At which share of Nb replaced by Ta does the mean nearest-neighbour distance of LiNbGeO5 (Pnma) come to 1.8247 Å, within 0.0007 Å? Calculations with PBE in VASP answer this. Results are available for 0, 25, 50, 75 and 100 %, and nowhere in between.

The search opens with a run at 0 %, which gives 1.8109 Å. A first run at the edge of the range gave a value that was too low. Because settings remain on one side only, 50 % is tried next. It gives 1.8174 Å. Still short of the target, though in the right direction. Going on to 100 % gives 1.8245 Å. This is within the tolerance, so the search ends here.

In the order in which they were made, the runs described above are as follows.

| share replaced (%) | mean nearest-neighbour distance (Å) |
|---|---|
| 0 | 1.8109 |
| 50 | 1.8174 |
| 100 | 1.8245 |